Goal: find the biaxial strain in the (100) plane at which the maximum zone-centre phonon frequency without LO shift of GeO2 (rutile) reaches 764.02 cm⁻¹, within 2.00 cm⁻¹. We run PBE calculations in VASP. The only settings we can calculate are -1, 0, +1 and +2 %.

The run at 0 % gives 786.09 cm⁻¹. That is too high, and one run does not show which way to go. A second run at +1 % gives 775.76 cm⁻¹. From the last two runs a straight line gives roughly +2.1 %. We take +2 % as the nearest setting. Result: 763.31 cm⁻¹. The value is close enough to 764.02 cm⁻¹, so the search closes after three runs.